The question is at which pressure the density of Si3GeC4 (Pmm2) reaches 3.962 g/cm³. A tolerance of 0.006 g/cm³ is allowed. Calculations with LDA in CP2K 2026.2 answer it. The search is limited to the settings 0, 1, 2 and 4 GPa.

At 0 GPa, the first run yields 3.932 g/cm³.

The value so far is too low. We know that pressure raises the density. The next setting is therefore 2 GPa. It gives 3.992 g/cm³.

Draw a straight line through the last two points. It meets the target near 1.0 GPa. At 1 GPa, the closest setting, we get 3.962 g/cm³.

The result is close enough to 3.962 g/cm³. No further run is needed.